Calculations with PBEsol in VASP, done one candidate at a time, were used to find which of 11 silver-doped crystals has a change in volume per atom of 3.1 %, within 0.1 %.

The distance to the site's neighbours of each candidate is known from earlier calculations:

```
candidate  crystal structure                      defect  mean distance to neighbours (Å)
MgScGaO4                 R3m  Ag-doped, cell of 28 atoms                            2.172
ZnNiSb          half-Heusler  Ag-doped, cell of 24 atoms                            2.694
Mg3Zn5O8                P3m1  Ag-doped, cell of 48 atoms                            2.213
ZnCd7Se8                P3m1  Ag-doped, cell of 48 atoms                            2.572
CuP2                  P2_1/c  Ag-doped, cell of 24 atoms                            2.493
Al4CuPt               P4/mmm  Ag-doped, cell of 24 atoms                            2.619
Mg2Si           antifluorite  Ag-doped, cell of 48 atoms                            2.747
MgZn3O4                 P3m1  Ag-doped, cell of 32 atoms                            2.182
AlPt                   P2_13  Ag-doped, cell of 32 atoms                            2.674
TiPt3             Cu3Au type  Ag-doped, cell of 32 atoms                            2.778
Mg2Ti3O8              P6_3mc  Ag-doped, cell of 26 atoms                            2.112
```

For silver-doped crystals, previous results show a trend: larger distance to the site's neighbours, mostly smaller change in volume per atom. The choice of candidates follows it.

1. Ag-doped MgScGaO4 first: 2.2 %.
2. That is below target. Next is Ag-doped Mg2Ti3O8, with a smaller distance to the site's neighbours of 2.112 Å. Result: 3.1 %.

That is close enough to 3.1 % to be within the tolerance, so this crystal is the one sought.